The goal is a strain normal to the plane of -1.0 % for Au (fcc), with a tolerance of 0.2 %. We vary the biaxial strain in the (001) plane and calculate each case with r2SCAN in VASP 6.6.1. Only a fixed set of settings can be run: -1, -0.5, +0.5 and +1 %.

Our first run is at +1 %. It yields -1.9 %.

Here the result is too low. Since a crystal that is stretched in a plane usually gets thinner across it, we can tell where to look rather than guess. The next run uses +0.5 %, and it yields -1.1 %. We are now within the tolerance, and the search is complete.